**Finding a crystal with a given band gap among crystals that contain silver**

I search 9 crystals that contain silver for a band gap of 1.32 eV, within 0.09 eV, calculating each candidate in turn with v2-sregTM in VASP 6.6.1. Before these calculations, I relaxed the crystal structures with HSE06. I start from the known mean atomic mass of the candidates, listed here.

| candidate | structure | mean atomic mass (u) |
|---|---|---|
| MgAg2SnTe4 | I-42m | 108.64 |
| LiTaNbAgO6 | R3 | 48.47 |
| AgAsSeS | R3m | 73.46 |
| MgAg2SnTe4 | Aem2 | 108.64 |
| LiTa2AgO6 | R3 | 57.27 |
| MgAg2SnTe4 | Ama2 | 108.64 |
| MgAg2SnTe4 | I-4 | 108.64 |
| ScAgSeS | R3m | 65.96 |
| InAgSeS | R3m | 83.43 |

In earlier results for crystals that contain silver, the band gap mostly went down when the mean atomic mass went up. This guides the search.

First I calculate MgAg2SnTe4 (I-4) and get 0.64 eV. Too low, so I move to a lower mean atomic mass and pick AgAsSeS (73.46 u). The result is 0.26 eV. With AgAsSeS the result went the wrong way, which shows that the mean atomic mass is not the only factor. I carry on. To raise the result, a crystal with a lower mean atomic mass is required, and LiTa2AgO6, with 57.27 u, is selected. It gives 2.56 eV. The straight line through the last two results crosses the target at a mean atomic mass near 66.00 u. The nearest candidate still open is ScAgSeS, with 65.96 u, and its result is 1.30 eV. With this crystal the search is complete after four runs.